### Which of the crystals of space group Cmm2 has the wanted density of states near the Fermi level

To find a crystal with a density of states near the Fermi level of 0.401 states/eV per atom, within 0.009 states/eV per atom, among 8 crystals of space group Cmm2, we calculate the density of states near the Fermi level of the candidates one by one, with PBE in SIESTA.

Before choosing, we list the volume per atom of each candidate, which earlier calculations have already provided.

| candidate | volume per atom (Å³) |
|---|---|
| TaNbW2 | 17.10 |
| TaAgW2 | 17.02 |
| AlW | 15.79 |
| TiTaW2 | 16.84 |
| TaW2Mo | 16.56 |
| NbW | 17.03 |
| WMo | 16.02 |
| TaW | 17.08 |

We are guided by earlier results for crystals of space group Cmm2, in which those with a larger volume per atom mostly show a higher density of states near the Fermi level. The search begins with TaAgW2, whose density of states near the Fermi level turns out to be 0.603 states/eV per atom. Since the value is too high, we pick a candidate with a smaller volume per atom. That is TaW2Mo, at 16.56 Å³, which yields 0.400 states/eV per atom. This crystal satisfies the requirement, and we can stop after two runs.